The task: among 13 crystals that contain gallium, find one whose band gap is 0.5 eV, within 0.1 eV. We run HSEsol in the unnamed code for one crystal at a time. The structures used here come from an earlier relaxation with r2SCAN. We do not need to calculate the mean atomic mass. It is known for all candidates:

```
candidate     structure  mean atomic mass (u)
ScAl2GaN4        P4/mmm                 28.08
YSc4GaN6           Cmmm                 35.21
GaB5As6              Cm                 47.78
Ba2GaOsO6         Fm-3m                 63.06
AlGa2In3Sb6        C222                103.45
GaIn2Sb3          I-4m2                110.77
Y2ScGaN4             Cm                 43.56
Al3GaAsP3          Pmm2                 39.81
GaIn3Te4          I-42m                115.57
LuScGa6N8          C2/m                 46.89
Y2Sc2Ga2InN7       Imm2                 44.29
Ga2Ru              Fddd                 80.17
YGaO3              R-3c                 41.33
```

Among crystals that contain gallium, a higher mean atomic mass mostly goes with a smaller band gap, according to earlier results. That helps us pick the next candidate.

The first candidate is Y2ScGaN4. Its band gap comes out as 1.7 eV.

We are above the target. So we look for a higher mean atomic mass. Ba2GaOsO6, at 63.06 u, gives 1.9 eV.

Ba2GaOsO6 moved us away from the target. The mean atomic mass alone does not decide the result. The search continues. We are above the target. So we look for a higher mean atomic mass. AlGa2In3Sb6, at 103.45 u, gives 0.5 eV.

It meets the target within the tolerance. We have found our crystal.